Problem: for CoNiPd2Ge4 (Pm), which pressure brings the volume per atom to 13.53 Å³ within 0.04 Å³? Each trial is an LDA calculation in the unnamed plane-wave code. Only the settings 0, 3, 6, 9 and 12 GPa can be used for runs.

We begin at 9 GPa and obtain 13.36 Å³. Because pressure lowers the volume per atom, a result that is too low calls for 3 GPa next. It gives 13.77 Å³.

A straight line through the last two runs reaches the target at about 6.5 GPa. The nearest available setting is 6 GPa, which gives 13.56 Å³. This matches 13.53 Å³ within the tolerance, which ends the search.